Worked exercise: finding the strain along [010] under uniaxial stress that gives Al2InAs3 (C222) a chosen mean nearest-neighbour distance

The task is to find the strain along [010] under uniaxial stress that brings the mean nearest-neighbour distance of Al2InAs3 (C222) to 2.4925 Å, within 0.0004 Å. Each run is a calculation with PBEsol in GPAW 26.7.0. The allowed settings are -1.6, -0.8, 0, +0.8 and +1.6 %, and no others.

Start with a run at -1.6 %. This gives 2.4867 Å. The value so far is too low. We know that stretching a crystal usually moves its atoms apart. This tells us which side to search. The next setting is -0.8 %, and it gives 2.4885 Å. We draw a straight line through the last two results. It meets the target near +0.98 %. We run at +0.8 %, the closest setting, and get 2.4927 Å. The tolerance is met. The search took three runs.